We want to find, among 13 crystals of space group R3m that contain nitrogen, a crystal whose Young's modulus is 215.1 GPa, allowing 6.0 GPa. The Young's modulus is calculated for one candidate after another with MACE-MPA-0 in MACE. Earlier calculations give the volume per atom of each candidate, as listed below.

| candidate | volume per atom (Å³) |
|---|---|
| Ga5AsP3N | 19.5 |
| YSc2Ga2N5 | 11.3 |
| Zr4N3 | 14.1 |
| Al5AsP3N | 19.1 |
| In5P4N | 24.4 |
| Al5P3N2 | 16.4 |
| Al4AsP2N | 18.7 |
| Ti4VCN4 | 9.5 |
| ZrNbSiN | 14.8 |
| Ga7SbAs3N3 | 18.7 |
| CdSnN2 | 16.3 |
| AlIn3SbN3 | 18.1 |
| B5P4N | 10.5 |

Among crystals of space group R3m that contain nitrogen, a larger volume per atom has mostly gone with a lower Young's modulus in earlier results. We use this to decide which candidate to try.

The search begins with Ti4VCN4, whose Young's modulus turns out to be 390.6 GPa.

We are above the target, so we move to a larger volume per atom and take Al5P3N2 (16.4 Å³). The result is 109.1 GPa.

If we draw a straight line through the last two results, the target falls at a volume per atom of roughly 13.8 Å³. The closest candidate left is Zr4N3, at 14.1 Å³, which yields 188.0 GPa.

The value falls short, so we go to YSc2Ga2N5, whose volume per atom of 11.3 Å³ is smaller. We obtain 211.8 GPa.

This crystal satisfies the requirement, and we can stop after four runs.